**Finding the share of Zn replaced by Cd that gives MgZn5O6 (C2) a chosen lattice parameter a**

The question here is at which share of Zn replaced by Cd the lattice parameter a of MgZn5O6 (C2) reaches 11.208 Å, within 0.050 Å. We answer it with SevenNet-0+D3(BJ) calculations in SevenNet. The available settings are limited to 0, 20, 60, 80 and 100 %.

Starting at 80 %, the result is 11.055 Å. Since the value is too low and one run shows no direction, we add a run at 60 %. It comes out at 10.955 Å. Since the value moved away from the target, we go the other way to 100 %, which gives 11.201 Å. That does it: 100 % gives 11.201 Å, close enough to the target of 11.208 Å. In all, we made three runs.